**Finding a target electron affinity for Bi2Sb4Te3Se6 (single layer) by varying the biaxial strain in its plane**

Using HSE06@PBE in GPAW, we calculate the electron affinity of Bi2Sb4Te3Se6 (single layer) at several settings of the biaxial strain in its plane, looking for the one that gives 4.772 eV within 0.030 eV. Before these calculations, the crystal structures had been relaxed with a different method, PBE. Runs are available at -2.4, -1.2, 0, +1.2 and +2.4 % and at no other settings.

Starting at -1.2 %, the calculation returns 4.454 eV. That is too low. With one run we cannot yet tell which way to go, so we try 0 % next and get 4.612 eV. From a linear estimate through the last two runs we get about +1.2 %, so we run at the nearest available setting, +1.2 %. It gives 4.773 eV. We are now close enough to the target of 4.772 eV, and the search is complete after three runs.